How I found the number of layers for a chosen minimum direct gap in CdCl2 (R-3m)

I searched for the number of layers at which the minimum direct gap of CdCl2 (R-3m) comes to 4.67 eV, with a tolerance of 0.02 eV, running r2SCAN+D3(BJ) in VASP 6.6.1. For this I'm restricted to runs at 1, 2, 3 and 5 layers.

At 3 layers the first calculation gives 4.37 eV. The value is below the target, and with a single point I can't tell the direction, so I tried 5 layers next, which gives 4.30 eV. Wrong direction. Going to 2 layers, on the other side, gives 4.46 eV. That moves toward the target but falls short, so I pushed on to 1 layer. The result is 4.68 eV. That meets the target within the tolerance, after four runs.